Calculations with PBE+D3(BJ) in Quantum ESPRESSO were used to find the number of layers at which SnS2 (CdI2 type) has an ionisation energy of 6.741 eV, within 0.007 eV. The calculations are limited to 1, 2, 3 and 4 layers.

The initial run at 4 layers resulted in 6.617 eV. Starting at the limit of the range, the first run gave too low a value. The remaining settings all lie on one side of it. Of these, 2 layers comes next. Its run gives 6.737 eV. This lies within the tolerance of the target value. No further runs are needed.